Which biaxial strain in the (110) plane gives LaRu2P2 (I4/mmm) a volume per atom of 17.667 Å³, within 0.040 Å³? Runs with CHGNet 0.3.0 in the chgnet package are used to find it. Runs are available only at -2.4, -1.2, 0, +1.2 and +2.4 %.

The first run, at 0 %, gives 17.869 Å³.

The last result was too high. The next setting was chosen on the side indicated by a known effect. That effect is that stretching a crystal usually gives it more volume. With -1.2 %, the value is 17.678 Å³.

The search finished after two runs. The last result is within the tolerance.